We have 15 crystals of four elements. We want one with an effective hole mass of 1.1 mₑ, give or take 0.1 mₑ. Each candidate is calculated in turn, using WC in SIESTA. The crystal structures were relaxed beforehand, with PBEsol.

The table below lists the band gap for each candidate. These values come from earlier calculations.

```
candidate            band gap (eV)
Cs2CdPbCl6 (P4/mmm)          1.097
LaAl2FeO6 (I-42m)            0.581
Ga2CdGeN4 (I-4)              0.951
Al2Ga2SbAs3 (Fmm2)           0.673
SrHf2SnO6 (Pmm2)             2.774
ZrTi2Pb3O9 (Cm)              2.084
BaGe3SnO9 (P-6c2)            2.887
MgCd4Te2Se3 (R3m)            0.404
Al3GaIn2P6 (P31m)            1.438
ZrSnPb2O6 (P4/mmm)           2.252
AlGa2As2P (C2)               1.342
MgZn2CdO4 (P3m1)             0.514
Ba3ZrSn2O9 (P4/mmm)          1.344
ZnBe3Se2S2 (R3m)             1.780
YScInN3 (Imm2)               1.087
```

Among crystals of four elements, a larger band gap mostly goes with a larger effective hole mass. This guides our choice. Candidate one is Al2Ga2SbAs3, with a result of 0.1 mₑ. With the result below the target, the search moved to Al3GaIn2P6, whose band gap is larger at 1.438 eV, and obtained 0.3 mₑ. To bring the value up, the next candidate has a larger band gap: ZrTi2Pb3O9 (2.084 eV). The result is 0.5 mₑ. Since the value is too low, a crystal with a larger band gap is chosen next. This is SrHf2SnO6, with 2.774 eV, and it gives 0.7 mₑ. With the result below the target, the search moved to BaGe3SnO9, whose band gap is larger at 2.887 eV, and obtained 4.0 mₑ. So far, nothing fits. Our rule, applied to the results, narrows the band gap to the range from 2.774 eV to 2.887 eV. We have no untried crystal in that range. The best we found was SrHf2SnO6, at 0.7 mₑ.